### A target refractive index among crystals that contain oxygen

We search 10 crystals that contain oxygen for a refractive index of 2.081, with a tolerance of 0.020. Candidates are calculated one by one using LDA in VASP 6.6.1. Before the calculations, each structure was relaxed using r2SCAN. The following table gives the band gap of the candidates, taken from earlier calculations.

```
candidate  structure  band gap (eV)
Sr2HfGeO6      Fm-3m          4.518
ScIn3O6           R3          2.127
Ti2SnPbO6       I4mm          1.038
Sr3HfTiO7       I4mm          1.784
Ba2TaAlO6      Fm-3m          3.562
Hf3SiO8         Immm          2.551
CaSnO3           R-3          3.082
SnO2            Pbcn          1.324
TiO2          rutile          1.768
CaPbO3           R-3          1.569
```

Earlier results for crystals that contain oxygen suggest a rule. Those with a larger band gap mostly show a lower refractive index, and this steers the choice.

The first candidate is Ba2TaAlO6. Its refractive index comes out as 2.166.

The result exceeds the target. We pick a crystal with a larger band gap, Sr2HfGeO6 at 4.518 eV, and obtain 2.083.

The result matches the target of 2.081, so this is the crystal sought. The search ends after two runs.